We searched 9 crystals of 5 elements for one with a formation energy of −0.48 eV/atom, within 0.08 eV/atom, calculating the formation energy of each candidate in turn with r2SCAN in VASP 6.6.1.

Before the search began, we collected the mean nearest-neighbour distance of each candidate from earlier calculations, as shown in the table.

```
candidate             mean nearest-neighbour distance (Å)
Y2ScAl8InN12 (Cm)                                   1.935
NaZnCO3F (P-6m2)                                    1.626
Al3Ga3SbAs3P2 (P31m)                                2.425
Al4In2SbAs3P2 (Cm)                                  2.452
TaNb4VC2N4 (Cm)                                     2.206
LaYScAlO6 (R3)                                      2.010
Zn2Si2SbAsP2 (P1)                                   2.339
CsCdCO3F (P-6m2)                                    1.845
ZnAl3GaCdO8 (R3m)                                   1.941
```

For crystals of 5 elements, earlier results had shown that the mean nearest-neighbour distance and the formation energy mostly rose together, with a larger mean nearest-neighbour distance giving a higher formation energy. We relied on this when choosing. The search began with CsCdCO3F. Its formation energy was calculated as −1.85 eV/atom. The result was below the target, and we moved to a larger mean nearest-neighbour distance with TaNb4VC2N4 (2.206 Å), which gave −1.00 eV/atom. Drawing a straight line through the last two results gave a mean nearest-neighbour distance of about 2.427 Å for the target. We chose Al3Ga3SbAs3P2, whose mean nearest-neighbour distance of 2.425 Å was nearest among those left, and obtained −0.50 eV/atom. This crystal met the requirement, and no further candidates were checked.